I was looking for one among 8 crystals that contain magnesium with a formation energy of -1.40 eV/atom, to within 0.06 eV/atom. Each candidate was calculated in turn in SIESTA using PBE.

The table below lists the mean nearest-neighbour distance of each candidate, taken from earlier calculations.

```json
[
  {"candidate": "Mg2Pb2Te3Se (Fmm2)", "mean nearest-neighbour distance (Å)": 2.817},
  {"candidate": "MgZn3O4 (Pm-3m)", "mean nearest-neighbour distance (Å)": 2.156},
  {"candidate": "Mg2VBiN4 (I-4m2)", "mean nearest-neighbour distance (Å)": 2.174},
  {"candidate": "MgAlSi (P4/nmm)", "mean nearest-neighbour distance (Å)": 2.651},
  {"candidate": "MgVPBr (P4/mmm)", "mean nearest-neighbour distance (Å)": 2.649},
  {"candidate": "Mg3Zn2CdTe6 (Pm)", "mean nearest-neighbour distance (Å)": 2.745},
  {"candidate": "LuMgZn2 (Heusler)", "mean nearest-neighbour distance (Å)": 2.895},
  {"candidate": "MgZn4O5 (Imm2)", "mean nearest-neighbour distance (Å)": 1.994}
]
```

Among crystals that contain magnesium, earlier results showed mean nearest-neighbour distance and formation energy mostly rising together: a larger mean nearest-neighbour distance usually meant a higher formation energy. This guided the choice.

My first pick was MgZn4O5, with a result of -1.82 eV/atom. Since the value was too low, I went for Mg2VBiN4, with a larger mean nearest-neighbour distance of 2.174 Å. It came out at -0.34 eV/atom. Since the value was too high, I went for MgZn3O4, with a smaller mean nearest-neighbour distance of 2.156 Å. It came out at -1.78 eV/atom. After three runs, I stopped the search with nothing found. The target was -1.40 eV/atom. The results and the search rule put the wanted mean nearest-neighbour distance between 2.156 Å and 2.174 Å, and no candidate left untried had a mean nearest-neighbour distance there. The nearest we got was MgZn3O4, with -1.78 eV/atom.